Exercise: find the biaxial strain in the (111) plane for which the minimum direct gap of GaP (zinc blende) equals 1.91 eV to within 0.04 eV. We use PBEsol, as implemented in FLEUR. The allowed settings are -1.5, 0, +1.5 and +3 %, and no others.

At 0 %, the calculation gives 1.81 eV. The value falls short of the target. We do not yet know the direction of change, so a second run is made at +3 %. The result is 1.20 eV. We moved away from the target. The next setting, -1.5 %, lies on the other side. There we get 1.91 eV. This lies within the tolerance, so we are done.